Our aim was to find a candidate among 9 crystals of four elements with a mean nearest-neighbour distance within 0.03 Å of 2.41 Å. The calculations were done one crystal at a time in Quantum ESPRESSO with PBEsol. We already have the mean atomic mass for all candidates. It is given in the following table.

| candidate | mean atomic mass (u) |
|---|---|
| VW2MoO10 (Cm) | 48 |
| Co2Ni2Si3Ge (Pm) | 49 |
| ZrHf3Ti2N6 (Pm) | 67 |
| AlInBiP (R3m) | 95 |
| Y2MgGeO6 (P4/mmm) | 37 |
| Li2TiMoO6 (R3) | 25 |
| Sc2GeTe2Se2 (Imm2) | 82 |
| GaBSbAs (P3m1) | 69 |
| HfTiSi6O16 (C2) | 27 |

Our choice was guided by earlier results for crystals of four elements, where those with a higher mean atomic mass mostly also have a larger mean nearest-neighbour distance.

For ZrHf3Ti2N6, our first candidate, we get a mean nearest-neighbour distance of 2.18 Å.

This is too low, so next we tried a crystal with a higher mean atomic mass: Sc2GeTe2Se2, whose mean atomic mass is 82 u. It gives 2.69 Å.

From a straight line through the last two results, the target lies at a mean atomic mass of about 74 u. The nearest candidate left is GaBSbAs, with 69 u, giving 2.26 Å.

So the search stops here. To reach the target of 2.41 Å, the mean atomic mass would need to lie between 69 u and 82 u, judging from our results and the rule behind the search. None of the untried candidates has a mean atomic mass in that window. The nearest result came from GaBSbAs, at 2.26 Å.